**Locating the share of O replaced by Se at which Cu2O (Pn-3m) attains a given mean nearest-neighbour distance**

The aim here is to find the share of O replaced by Se for which Cu2O (Pn-3m) has a mean nearest-neighbour distance of 1.83 Å, within 0.02 Å, using vdW-DF3-opt1 calculations in Quantum ESPRESSO. Runs are limited to 0, 25, 50, 75 and 100 %, and no intermediate settings are available.

Starting at 75 %, we obtain 2.07 Å. This is too high, and a single run does not show which way to go, so a second run is made at 100 %. It gives 2.23 Å. This step went in the wrong direction. A run at 50 %, on the other side, gives 1.90 Å. The direction was correct, but the step was not large enough, so a run at 0 % follows. It yields 1.83 Å. This lies within the tolerance, and the search is complete after four runs in total.

The runs described above are listed in the table below in the order in which they were carried out.

```
share replaced (%)	mean nearest-neighbour distance (Å)
75	2.07
100	2.23
50	1.90
0	1.83
```